### Setting the shortest interatomic distance of Al (fcc) through the pressure

We determine the pressure for which the shortest interatomic distance of Al (fcc) comes to 2.666 Å, within 0.007 Å, by a sequence of calculations with PBE in the unnamed plane-wave code. At settings other than -2, -1, 0, 0.9, 2.1, 4.5, 9, 15, 22.5 and 30 GPa, no runs could be done.

A first run is made at -1 GPa. It gives 2.870 Å.

The current result is too high, and pressure usually brings the atoms closer together. This fixes the side on which the next setting is chosen. At 0.9 GPa the calculation gives 2.846 Å.

Drawing a straight line through the two most recent results gives an estimate of about 15.15 GPa. At the nearest available setting, 15 GPa, the value is 2.726 Å.

By a linear estimate based on the last two runs, the target lies at about 22.05 GPa. The next run is therefore at 22.5 GPa, with the result 2.682 Å.

Since the result moved toward the target without reaching it, the next run is made further on, at 30 GPa. It yields 2.646 Å.

No available setting meets the tolerance. The target of 2.666 Å lies between the results for the neighbouring settings 22.5 GPa and 30 GPa, of which 22.5 GPa comes closer, at 2.682 Å. A straight line through the two results reaches the target near 25.83 GPa.